### Crystals of space group P6_3/mmc selected by their maximum zone-centre phonon frequency without LO shift

Using WC in SIESTA, we calculate the maximum zone-centre phonon frequency without LO shift of 10 crystals of space group P6_3/mmc one at a time until one reaches 705.7 cm⁻¹, within 10.0 cm⁻¹. As a starting point, the following table gives the mean nearest-neighbour distance of each candidate, taken from earlier calculations.

```json
[
  {"candidate": "RbTlTe2", "mean nearest-neighbour distance (Å)": 3.225},
  {"candidate": "LuMg2", "mean nearest-neighbour distance (Å)": 3.226},
  {"candidate": "InTlS2", "mean nearest-neighbour distance (Å)": 2.780},
  {"candidate": "LaCuO2", "mean nearest-neighbour distance (Å)": 1.960},
  {"candidate": "BaTiTe3", "mean nearest-neighbour distance (Å)": 2.968},
  {"candidate": "NaAgAs", "mean nearest-neighbour distance (Å)": 2.812},
  {"candidate": "Na3Sb", "mean nearest-neighbour distance (Å)": 3.118},
  {"candidate": "NaLiS2", "mean nearest-neighbour distance (Å)": 2.452},
  {"candidate": "Na2MgSn", "mean nearest-neighbour distance (Å)": 3.107},
  {"candidate": "BaInBi", "mean nearest-neighbour distance (Å)": 3.306}
]
```

Earlier results give a useful pointer here: among crystals of space group P6_3/mmc, those with a larger mean nearest-neighbour distance tend, in most cases, to have a lower maximum zone-centre phonon frequency without LO shift. The first candidate is Na2MgSn, and its maximum zone-centre phonon frequency without LO shift comes out as 257.5 cm⁻¹. This is too low, so a crystal with a smaller mean nearest-neighbour distance is chosen next: LaCuO2, with a mean nearest-neighbour distance of 1.960 Å. It gives 700.1 cm⁻¹. The search thus ends with this crystal, which matches the target of 705.7 cm⁻¹ within the tolerance. In total it took two runs.